Our goal here is a Fermi velocity of 8.11 ×10⁵ m/s for ZrNbN2 (P4/mmm), within 0.03 ×10⁵ m/s. We vary the biaxial strain in the (001) plane and calculate each setting with r2SCAN in the unnamed plane-wave code. The settings we can actually compute are 0, +1.2, +2.4 and +3.6 %, and that is the full list.

We start at 0 % and get 8.42 ×10⁵ m/s.

Starting at an end of the range, we get a value that is too high. That leaves one direction to search in. +1.2 % comes next and gives 8.29 ×10⁵ m/s.

If we draw a straight line through the last two points, it reaches the target near +2.9 %. We run the closest available setting, +2.4 %, and get 8.10 ×10⁵ m/s.

We are within the tolerance now, so we can stop. In total it takes three runs.

The table below lists every run from above, in the order we ran them.

| strain (%) | mean Fermi velocity (×10⁵ m/s) |
|---|---|
| 0 | 8.42 |
| 1.2 | 8.29 |
| 2.4 | 8.10 |